Finding the strain along [100] under uniaxial stress that gives NbCrN2 (P4/mmm) a chosen volume per atom

At which strain along [100] under uniaxial stress does the volume per atom of NbCrN2 (P4/mmm) reach 9.73 Å³, to within 0.01 Å³? Calculations with PBEsol in VASP are used to find out. Only the settings -3, -1.5, 0, +1.5 and +3 % are available for calculation.

The first run, at 0 %, gives 9.66 Å³. The value so far is too low. Since stretching a crystal usually gives it more volume, the next setting to try is +1.5 %, which gives 9.73 Å³. The value lies inside the tolerance, so the search finishes with two runs.